We want to find the thickness of a film with (100) faces that brings the band gap of MgZnO2 (Pmn2_1) to 2.217 eV, within 0.007 eV. The band gap is calculated with PBEsol, using VASP. Runs are possible at 4.9, 6.5, 8.2 and 9.8 Å and at no other setting.

The first run, at 4.9 Å, gives 2.233 eV. The starting setting sat at the edge of what is available, and the value it produced is too high. That leaves only settings on one side. Running 6.5 Å next gives 2.215 eV. This meets the tolerance, and no further runs are needed.